### Which of the crystals of three elements meets a target effective electron mass

Calculations with PBE in CP2K 2026.2 search 11 crystals of three elements for an effective electron mass of 0.706 mₑ, within 0.030 mₑ, one candidate at a time. A prior relaxation with PBEsol supplies the crystal structures for these calculations. Earlier calculations supply the band gap for all candidates, and the table below lists them.

```
candidate  structure  band gap (eV)
Ta2Hg2O7       Fd-3m            0.7
MnAl2Te4        Fmm2            0.5
SrWS4         I4_1/a            1.2
Li2SO4          Fddd            6.2
Zr3HfS8         Pmm2            0.8
AlAsO4       P-42_1m            1.6
HfTi3O8           Pm            3.0
Li5SbO         F-43m            0.8
Zr3Si3N8          C2            1.5
Na5Li3F8      I4/mmm            6.9
Zr3SiO8         C2/m            2.4
```

The search draws on a trend among crystals of three elements: in earlier results, those with a larger band gap mostly show a larger effective electron mass.

The first candidate is Zr3Si3N8, and its effective electron mass is 0.651 mₑ.

The value lies below the target, and AlAsO4, with a larger band gap of 1.6 eV, comes next. The calculation yields 0.333 mₑ.

Against expectation, AlAsO4 lands further from the target. The band gap alone does not govern the result, so we keep searching. Since the value is too low, the search moves to HfTi3O8, whose band gap is larger at 3.0 eV. Its result is 1.690 mₑ.

A linear estimate calls for a band gap of about 2.0 eV. The nearest candidate still untried is Zr3SiO8, at 2.4 eV, and its result is 0.713 mₑ.

The search therefore ends with this crystal, after four runs.